# Finding a crystal with a target net spin moment per atom among films with (10-11) faces that contain nickel

Which of 10 films with (10-11) faces that contain nickel has a net spin moment per atom of 0.62 μB, within 0.05 μB? To answer this, we run PBEsol calculations in VASP, one candidate at a time.

From earlier calculations, I already know the density of states near the Fermi level of every candidate:

```
candidate,crystal structure,film,DOS within 0.2 eV of the Fermi level (states/eV per atom)
Co2Ni2Cu(10-11),R-3m,8.5 Å,1.2
Ni4Pd(10-11),R-3m,8.8 Å,1.6
Fe2Ni3(10-11),R-3m,6.4 Å,1.2
FeNi(10-11),R-3m,4.3 Å,1.2
Fe3Ni2(10-11),R-3m,9.9 Å,1.2
Ni2Pt(10-11),P-3m1,6.4 Å,1.7
FeNi2Pt2(10-11),R-3m,9.1 Å,1.3
Ni(10-11),R-3m,10.5 Å,1.8
Ni3Au2(10-11),R-3m,7.0 Å,1.4
Fe2Ni(10-11),CdI2 type,7.9 Å,1.2
```

Earlier results show a trend for films with (10-11) faces that contain nickel. When their density of states near the Fermi level is higher, their net spin moment per atom is mostly smaller, so I let this guide the choice.

We begin the search with Fe3Ni2(10-11). Its net spin moment per atom comes out as 1.87 μB.

To bring the result down, we look for a crystal with a higher density of states near the Fermi level. Ni2Pt(10-11), at 1.7 states/eV per atom, gives 0.56 μB.

This is below the target, so we pick a crystal with a lower density of states near the Fermi level next: Ni4Pd(10-11), with a density of states near the Fermi level of 1.6 states/eV per atom. It gives 0.60 μB.

That is close enough to 0.62 μB, and the search ends with this crystal.